Among 10 nitrogen-doped crystals that contain oxygen, one with a substitution energy of 1.68 eV within 0.10 eV is sought. Candidates are calculated one after another using PBEsol in VASP 6.6.1. Earlier calculations give the distance to the site's neighbours of each candidate, as listed in the following table.

| candidate | crystal structure | defect | mean distance to neighbours (Å) |
|---|---|---|---|
| ZrTi3O8 | Cm | N-doped, cell of 36 atoms | 2.0062 |
| SnO2 | P4_2/mnm | N-doped, −0.8% biaxial strain in the (001) plane, cell of 24 atoms | 2.0982 |
| OsO2 | P4_2/mnm | N-doped, cell of 24 atoms | 1.9386 |
| TaNbV2O10 | P4 | N-doped, cell of 28 atoms | 1.8733 |
| Ag2O | Pn-3m | N-doped, cell of 24 atoms | 1.9771 |
| LiGaO2 | R-3m | N-doped, cell of 28 atoms | 2.1138 |
| IrO2 | P4_2/mnm | N-doped, cell of 24 atoms | 1.9226 |
| Mg2TiO4 | Imma | N-doped, cell of 28 atoms | 2.0737 |
| LaTi2BiO6 | R32 | N-doped, cell of 30 atoms | 1.9456 |
| YScO3 | R32 | N-doped, cell of 30 atoms | 2.2860 |

In earlier work on nitrogen-doped crystals that contain oxygen, crystals with a larger distance to the site's neighbours were mostly found to have a higher substitution energy. The search uses this tendency to select candidates.

1. For the first candidate, N-doped Ag2O, the calculation gives 2.68 eV.
2. The value lies above the target. The search therefore moves to N-doped IrO2, with a smaller distance to the site's neighbours of 1.9226 Å, and obtains 1.71 eV.

This crystal thus meets the target of 1.68 eV within the tolerance and ends the search after two runs.